The energy above the undeformed crystal of Hf (hcp) is to be brought to 9.7 meV/atom, within 0.6 meV/atom, by a suitable choice of uniaxial strain along z. The calculations use r2SCAN in the unnamed code. The choice is limited to -3, -2.5, -2, -1.5, -1 and -0.5 %, since these are the only settings at which runs can be made.

At -1.5 %, the first run yields 3.3 meV/atom.
Here the value is too low, and the energy rises as the crystal is deformed further. This points to -2.5 % as the next setting, which yields 9.3 meV/atom.
This is close enough to the target to fall within the tolerance, and the search finishes with two runs.